**Screening crystals that contain bromine for a target shear modulus**

The target is a shear modulus of 39.2 GPa, within 1.0 GPa, among 12 crystals that contain bromine. The shear modulus is obtained for one candidate at a time from MACE-MPA-0 calculations in MACE 0.3.16. For each candidate, the volume per atom has been obtained in earlier calculations. These values are as follows.

```
candidate     structure  volume per atom (Å³)
Cs4SnPb3Br12      Im-3m                42.921
Li6BrClO2        P4/mmm                12.412
La2B4BrClO8          P1                14.286
K3IBr2            P-3m1                40.555
CsSnI2Br         P4/mmm                46.677
Na3LiBr4          P-43m                33.577
Rb2TeBr6          Fm-3m                38.400
Cs2BrCl          P4/mmm                39.573
Rb2K2Br2O        I4/mmm                34.436
RbMgHBr2           Pmmm                25.151
Sr3Ru2Br2O5      I4/mmm                17.680
Sn8Sb4BrCl3        R-3m                31.006
```

Earlier results for crystals that contain bromine show that those with a larger volume per atom mostly have a lower shear modulus. This guides the choice of candidates. The first candidate is Cs2BrCl, whose shear modulus comes out as 6.3 GPa. With the value too low, Li6BrClO2 is chosen next for its smaller volume per atom of 12.412 Å³. Its result is 39.8 GPa. Having reached the target after two runs, the search ends with this crystal.